Reaching a chosen strain normal to the plane in GaN (wurtzite) by adjusting the biaxial strain in the (11-20) plane

We determine the biaxial strain in the (11-20) plane at which the strain normal to the plane of GaN (wurtzite) reaches -0.4 % within 0.1 %, using PET-OMat-S calculations in UPET 0.3.1. The accessible settings are limited to -1.6, -0.8, +0.8 and +1.6 %.

The first run, at -0.8 %, gives 0.4 %. The value so far is too high. Since a crystal that is stretched in a plane usually gets thinner across it, the next run uses +0.8 % and gives -0.4 %. Agreement with the target of -0.4 % is within the tolerance, which concludes the search after two runs.